### On the strain along [001] under uniaxial stress required for a given density in Fe2Co5Ni (P4/mmm)

This page records a search for the strain along [001] under uniaxial stress that brings the density of Fe2Co5Ni (P4/mmm) to 8.754 g/cm³ (tolerance 0.005 g/cm³), using PET-OMat-S as implemented in UPET 0.3.1. Only the following settings can be computed: -2, -1, 0, +1 and +2 %.

A first calculation at +1 % gives a value of 8.693 g/cm³. The result up to this point is too low. Given that stretching a crystal usually lowers its density, the setting 0 % is taken next, and it gives 8.717 g/cm³.

The last two runs, joined by a straight line, point to approximately -1.5 %. At -2 %, the closest available setting, the value is 8.754 g/cm³. The result is within the tolerance, so no further runs are needed. The search required three runs in total.